### Determination of the biaxial strain in the (100) plane at which LuNbP2I2 (Pm) attains a prescribed mean nearest-neighbour distance

The aim is to find the biaxial strain in the (100) plane that brings the mean nearest-neighbour distance of LuNbP2I2 (Pm) to 2.6306 Å, within 0.0010 Å. This is done by a sequence of calculations with PBE+D3(BJ) in GPAW 26.7.0. The settings open to calculation are restricted to 0, +1.5, +3 and +4.5 %.

The starting point is 0 %, for which 2.6214 Å is found. The value obtained so far is too low. Since stretching a crystal usually moves its atoms apart, the next run is made at +3 %, which gives 2.6385 Å.

A straight line drawn through the last two points meets the target at about +1.6 %. The next run is carried out at the nearest available setting, +1.5 %, with the result 2.6299 Å. Since this falls within the tolerance, the search is complete, three runs having been made.